## Using biaxial strain in the (010) plane to adjust the minimum direct gap of YScTa2O8 (P2)

Calculations with r2SCAN in GPAW 26.7.0 are used to answer one question: at which biaxial strain in the (010) plane does YScTa2O8 (P2) reach a minimum direct gap of 4.730 eV, within 0.006 eV? Only a fixed set of settings can be run: -0.75, 0, +0.75 and +1.5 %.

The search begins at +0.75 %, and this run gives 4.665 eV.

This falls short of the target. A single run cannot tell us which way to move, so we add a run at −0.75 %. It gives 4.745 eV.

One side of the target is covered by −0.75 %, the other by +0.75 %. The next run, at 0 %, sits between them and gives 4.714 eV.

No available setting meets the target. Between the neighbours −0.75 % and 0 % the result crosses 4.730 eV, but both miss it by more than the tolerance. The nearer one is −0.75 %, which gives 4.745 eV. Drawing a straight line between them, we would expect the target at about −0.39 %.